### Which share of In replaced by Al brings the formation energy of In6SbAs3P2 (Cm) to a set value

We look for the share of In replaced by Al that brings the formation energy of In6SbAs3P2 (Cm) to -0.569 eV/atom, allowing a deviation of 0.010 eV/atom. The runs are PET-MAD-S 1.6 calculations carried out in UPET 0.3.1. Here the available settings are 0, 16.7, 66.7, 83.3 and 100 %, and results exist for no others.

The search opens with a run at 66.7 %, which gives -0.477 eV/atom.

Since the result is too high and a single point gives no direction, a second run at 0 % is needed. It yields -0.337 eV/atom.

The direction was wrong. Going to the other side, to 83.3 %, yields -0.510 eV/atom.

The direction was right, but the step was too small. Going on to 100 % yields -0.566 eV/atom.

This meets the target of -0.569 eV/atom within the tolerance, which ends the search.